Finding the shear strain between [0001] and [1-100] that sets the effective hole mass of ScGa2InO6 (P-3m1)

The question is at which shear strain between [0001] and [1-100] the effective hole mass of ScGa2InO6 (P-3m1) reaches 2.160 mₑ, within 0.020 mₑ. Calculations with PBE in VASP 6.6.1 answer it. Runs are available only at 0, +1.5, +3 and +4.5 %.

Starting at 0 %, the calculation gives 2.207 mₑ. The starting setting was the most extreme one available. Its value exceeded the target. Settings on the far side do not exist, so the search moved the other way. With +3 %, the value is 2.005 mₑ.

The runs at 0 % and +3 % lie on either side of the target. The next setting, +1.5 %, lies between them. The result is 2.157 mₑ. The search finished after three runs. The last result is within the tolerance.